Locating the shear strain between [110] and [001] at which NiPt3 (Cu3Au type) attains a given minimum optical phonon frequency

To establish the shear strain between [110] and [001] that gives NiPt3 (Cu3Au type) a minimum optical phonon frequency of 107.3 cm⁻¹ (tolerance 0.4 cm⁻¹), a series of MACE-MPA-0 calculations was performed with MACE. Runs are available at 0, +2.25, +4.5 and +6.75 % and at no other settings.

We began at +4.5 %, which yielded 104.1 cm⁻¹. The value is too low, and one point alone does not indicate the direction of the trend. A second run at +2.25 % gave 107.0 cm⁻¹. The result is within the tolerance, and no further runs were needed. In total the search took two runs.